### Tuning the density of states near the Fermi level of HfWO4 (Cmmm) through the strain along [001] under uniaxial stress

Using r2SCAN in VASP, we look for the strain along [001] under uniaxial stress that brings the density of states near the Fermi level of HfWO4 (Cmmm) to 0.65 states/eV per atom, within 0.01 states/eV per atom. Now, runs can be done at -3, -2, -1 and 0 %, but not at any other setting.

The first run is at 0 %, and it comes out at 0.72 states/eV per atom.

The first run lay at the limit of the available settings, and its value is too high. Of the settings left, −2 % is taken next. The result is 0.65 states/eV per atom.

That is close enough, and with two runs made the search is finished.